The goal is to find which of 12 chlorine-doped crystals has a substitution energy of 1.3 eV, within 0.2 eV. The substitution energy is calculated with LDA in the unnamed plane-wave code, one candidate at a time.

The next table shows one value per candidate. It is the change in volume per atom, taken from earlier calculations.

| candidate | crystal structure | defect | change in volume (%) |
|---|---|---|---|
| Ti5WC6 | C2/m | Cl-doped, cell of 36 atoms | 3.250 |
| Hg2AsI | R3m | Cl-doped, cell of 28 atoms | −1.422 |
| Cs2Nb2I3Br3 | Amm2 | Cl-doped, cell of 30 atoms | −1.288 |
| LaYO3 | P-3m1 | Cl-doped, cell of 30 atoms | 3.839 |
| W2Se3S | P3m1 | Cl-doped, cell of 24 atoms | −0.676 |
| ZrTi2Pb3O9 | Cm | Cl-doped, cell of 30 atoms | 3.662 |
| Mg4P2Se | P4/mmm | Cl-doped, cell of 28 atoms | −0.573 |
| CsAg4Se3 | P4/mmm | Cl-doped, cell of 32 atoms | 0.838 |
| GeSnSeS3 | C2/m | Cl-doped, cell of 24 atoms | 0.416 |
| TiWC2 | R-3m | Cl-doped, cell of 52 atoms | 2.327 |
| Nb2CN | P-6m2 | Cl-doped, cell of 48 atoms | 1.369 |
| Li3PSeS3 | Cm | Cl-doped, cell of 64 atoms | 0.183 |

We use a trend to guide the search. For chlorine-doped crystals, earlier results link a larger change in volume per atom to a higher substitution energy in most cases.

1. For the first run, I chose Cl-doped Li3PSeS3. Its calculated substitution energy is −0.7 eV.
2. The value lies below the target. A crystal with a larger change in volume per atom is therefore next. This is Cl-doped TiWC2, at 2.327 %. The result is 1.2 eV.

This crystal meets the target. No further candidates need to be checked.